# Matching a target surface energy among films with (100) faces that contain tin

Candidates from a set of 13 films with (100) faces that contain tin are calculated one at a time with r2SCAN in the unnamed plane-wave code, until one shows a surface energy of 0.408 J/m² within 0.050 J/m². Earlier calculations provide the mean nearest-neighbour distance for every candidate, as the following table shows.

```
candidate         crystal structure    film  mean nearest-neighbour distance (Å)
Cd2SiSnP4(100)                  I-4  14.4 Å                                2.361
Sn2Te5(100)                    C2/m  11.7 Å                                2.862
SnSiO4(100)                     I-4   7.9 Å                                1.672
SnO2(100)                    rutile   7.2 Å                                2.019
Si2GeSnC2(100)                 Imm2   7.8 Å                                2.009
CuAuSn(100)                  I4/mmm   6.1 Å                                2.655
Ni3Sn(100)                     Pmmn   8.4 Å                                2.522
Cu2SnTe3(100)                  Imm2   4.3 Å                                2.550
CdSn4Se5(100)                  I4/m  18.6 Å                                2.738
BeAg2SnSe4(100)                 I-4   5.9 Å                                2.372
AuPdSn8(100)                   C222   6.6 Å                                2.774
Au9HgSn2(100)                    C2  13.1 Å                                2.799
MgSn2Pb2Se5(100)               Imm2   8.3 Å                                2.718
```

For films with (100) faces that contain tin, earlier results link a larger mean nearest-neighbour distance to a lower surface energy in most cases, which directs the search. A first calculation for Sn2Te5(100) gives 0.078 J/m². The value falls short of the target, and we choose CuAuSn(100), whose mean nearest-neighbour distance is smaller at 2.655 Å. It gives 0.857 J/m². A linear estimate from the last two points suggests a mean nearest-neighbour distance near 2.774 Å. The closest remaining candidate is AuPdSn8(100), at 2.774 Å, giving 0.423 J/m². This crystal is the one sought, and the search ends.